A bulk modulus of 74 GPa, within 6 GPa, is the target. The 9 candidates are crystals of space group Cm, and each is calculated individually with PET-OMAD-S+D3(BJ) in UPET. The table below lists the volume per atom for each candidate. The values come from earlier calculations.

```
candidate   volume per atom (Å³)
AlGa3InN5                   10.2
ScGa2In3P6                  22.9
Al5InP6                     20.7
Mo5Te3Se7                   20.0
Na4VInO6                    14.3
In8Se5S3                    26.3
Al2Ga3InN6                  11.5
BiSb3Se2S4                  23.6
Al3GaTeSe3                  24.5
```

Earlier results for crystals of space group Cm point to a relation between volume per atom and bulk modulus. A larger volume per atom mostly comes with a lower bulk modulus. The search is guided by this relation.

The first candidate, In8Se5S3, gives 35 GPa. Being below the target, this calls for a candidate with a smaller volume per atom. ScGa2In3P6, at 22.9 Å³, gives 72 GPa. The target was 74 GPa, and this result lies within the tolerance. This crystal is therefore the one that was sought.